### Matching a minimum direct gap within crystals of space group Ima2

Target: a minimum direct gap of 6.0 eV ± 0.1 eV, among 9 crystals of space group Ima2. Each minimum direct gap is calculated individually with PBEsol in Quantum ESPRESSO.

Earlier calculations give the following values of formation energy for the candidates.

| candidate | formation energy (eV/atom) |
|---|---|
| Na3AlSeC | -0.147 |
| MgZnO2 | -2.062 |
| GaBSeO2 | -1.480 |
| SiO2 | -2.873 |
| MgZn2CdO4 | -1.606 |
| Na3AlSiSe | -0.383 |
| Na3AlGeSe | -0.450 |
| MgZn2HgO4 | -1.402 |
| MgZn2GeO4 | -1.510 |

Earlier results for crystals of space group Ima2 show that those with a higher formation energy mostly have a smaller minimum direct gap. This guides the choice of the next candidate.

The first candidate is MgZn2CdO4, with a minimum direct gap of 0.9 eV. The value falls short. SiO2, with a lower formation energy of -2.873 eV/atom, is tried next and gives 6.0 eV. The search therefore ends here, with this crystal as the one sought.